### Dependence of the density of GaAl3N4 (Pm-3m) on the biaxial strain in the (001) plane and choice of a working point

Target: a density of 4.76 g/cm³ for GaAl3N4 (Pm-3m), within 0.01 g/cm³, reached by adjusting the biaxial strain in the (001) plane. Method: PBE, in CP2K. Within this protocol, a run can be made at each of 0, +0.75, +1.5 and +2.25 %, and at no setting outside this list.

Starting at +2.25 %, the result is 4.74 g/cm³. Because stretching a crystal usually lowers its density, a result that is too low tells us which side to search next. The protocol takes +0.75 % and obtains 4.83 g/cm³. Since the results at +0.75 % and +2.25 % bracket the target, +1.5 % is chosen in between and yields 4.79 g/cm³. No available setting meets the target. The neighbouring settings +1.5 % and +2.25 % give results on either side of 4.76 g/cm³, yet both fall outside the tolerance. Of the two, +2.25 % comes closest at 4.74 g/cm³, and linear interpolation places the target at about +1.95 %.

For reference, every run from the steps above is collected here in the order it was made.

| strain (%) | density (g/cm³) |
|---|---|
| 2.25 | 4.74 |
| 0.75 | 4.83 |
| 1.5 | 4.79 |